# Screening crystals that contain sulfur for a target band gap

The search looks among 11 crystals that contain sulfur for one with a band gap of 1.9 eV, to within 0.2 eV. Candidates are calculated one after the other with HSE06@PBE in GPAW 26.7.0. The calculations start from structures that had already been relaxed with PBE. The candidates and their known mean atomic mass are as follows:

```
candidate      structure  mean atomic mass (u)
BaPbS2O8          Pmc2_1                    45
Zr2AsP3S12            Pm                    41
Cd3Se2S               Cc                    88
GaIn3S6               R3                    61
Rb2S        antifluorite                    68
Mg2ZnTe2S           P3m1                    67
Zn3CdS4             P3m1                    55
Na2SO4              Fddd                    20
GaInTeS               C2                    86
MgCd2S3           P6_3mc                    58
CsRbGa2S4             C2                    61
```

Among crystals that contain sulfur, a higher mean atomic mass has mostly gone with a smaller band gap in earlier results, and the search uses this as a guide.

For the first candidate, CsRbGa2S4, the result is 3.9 eV. That is too high, so a crystal with a higher mean atomic mass comes next: GaInTeS, whose mean atomic mass is 86 u. It gives 1.2 eV. That is too low, so a crystal with a lower mean atomic mass comes next: Rb2S, whose mean atomic mass is 68 u. It gives 2.9 eV. The search ended without a match. Judging by the results so far and the rule that guided the search, the wanted crystal should have a mean atomic mass between 68 u and 86 u, but none of the untried candidates falls in that range. The closest result was that of GaInTeS, at 1.2 eV.